This search looks for the share of Sb replaced by Se at which the lattice parameter c of TaNbSb2 (Imm2) comes to 12.092 Å, within 0.005 Å. Each run uses PET-OMat-S+D3(BJ) in UPET 0.3.1. Only the values 0, 5.56, 10 and 25 % can be sampled in the calculations.

At 5.56 %, the first run gives 12.159 Å. The result is above the target. A single run cannot show the direction, so the next run is at 10 %. It gives 12.135 Å.

From a straight line through the last two points, the target lies at about 18.0 %. The run at 25 % gives 12.091 Å. This result lies close enough to the target of 12.092 Å. The search stops after three runs.